Target mean nearest-neighbour distance of Sn2Pb2Se3S (I4/mmm): scan in pressure

For Sn2Pb2Se3S (I4/mmm), the pressure is varied until the mean nearest-neighbour distance is within 0.002 Å of 3.017 Å. All runs use PET-OMat-S in UPET. Calculations are available only at 0, 0.5, 1, 1.5 and 2 GPa.

A first calculation at 1 GPa gives 2.996 Å.

The current value is too low. Since pressure usually brings the atoms closer together, the next setting is 0.5 GPa, which gives 3.006 Å.

A linear estimate based on the last two runs gives −0.05 GPa. The closest available setting is 0 GPa. It yields 3.016 Å.

This value meets the target within the tolerance, and the search is finished after three runs.